Volume per atom of Co7Cu3 (Amm2) as a function of strain along [010] under uniaxial stress

The question is which strain along [010] under uniaxial stress brings the volume per atom of Co7Cu3 (Amm2) to 11.160 Å³, within 0.009 Å³. It is answered with PET-OMat-S in UPET 0.3.1. Values are available at -2, -1, 0, +1 and +2 %. Other settings have no entries.

We start at -1 %. This gives 11.071 Å³. Because stretching a crystal usually gives it more volume, a value that is too low calls for a move to +1 %. The run with +1 % gives 11.160 Å³. The run at +1 % gives 11.160 Å³ and meets the target of 11.160 Å³. It took two runs in all.